We seek, among 13 crystals that contain zirconium, a crystal whose Fermi velocity equals 5.5 ×10⁵ m/s to within 0.2 ×10⁵ m/s. Each candidate is computed in turn with LDA in GPAW 26.7.0. All structures had previously been relaxed at the r2SCAN level. Each candidate's mean atomic mass, available beforehand, is tabulated below.

| candidate | structure | mean atomic mass (u) |
|---|---|---|
| ZrC | rock salt | 51.6 |
| ZrMoC2 | P4/mmm | 52.8 |
| ZrMoN2 | P4/mmm | 53.8 |
| ZrMoCN | P3m1 | 53.3 |
| ZrTiSiGe | Pmmm | 60.0 |
| ZrTaSiGe | Pmmm | 93.2 |
| ZrPbPI | R3m | 114.1 |
| ZrHfCN | R3m | 73.9 |
| ZrVCN | R3m | 42.0 |
| ZrTiN2 | P4/mmm | 41.8 |
| ZrTiCN | R3m | 41.3 |
| SrZrPI | R3m | 84.2 |
| ZrWSiC | R3m | 78.8 |

The choice of candidates relies on a trend from earlier results for crystals that contain zirconium: a higher mean atomic mass mostly goes with a lower Fermi velocity.

The first candidate, ZrTiN2, gives a Fermi velocity of 7.2 ×10⁵ m/s.

Next is ZrTiSiGe, whose mean atomic mass of 60.0 u is higher. Its result is 3.6 ×10⁵ m/s.

Linear estimation from the latest pair suggests a mean atomic mass near 50.4 u, so ZrC (51.6 u) is next, yielding 5.5 ×10⁵ m/s.

With this, the crystal sought is found after three runs.